LaYAl2O6 (R32): tuning the volume per atom through the strain along [11-20] under uniaxial stress

The question is this. At which strain along [11-20] under uniaxial stress does the volume per atom of LaYAl2O6 (R32) reach 10.54 Å³, within 0.01 Å³? Calculations with PBEsol in the unnamed plane-wave code will answer it. The choice of setting is limited. A run can be made at 0, +1.2, +2.4 and +3.6 % only.

A first calculation at +2.4 % yields 10.61 Å³.
The current value is too high. We recall that stretching a crystal usually gives it more volume. This points to +1.2 % as the next setting, and the calculation gives 10.54 Å³.
The result is close enough to 10.54 Å³. The search is complete after two runs.